The aim is to find the share of Si replaced by Ge at which the formation energy of PtSi (Pnma) equals −0.513 eV/atom, within a tolerance of 0.010 eV/atom. The calculations use PET-OMat-S in UPET. The set of settings at which calculations were possible is limited to 0, 25, 50, 75 and 100 %.

The starting point is 50 %, for which the calculation returns −0.546 eV/atom. As the value is too low and the direction of change is not yet known, a further calculation is performed at 75 %. It gives −0.511 eV/atom. The result is therefore within the tolerance, and the search concludes.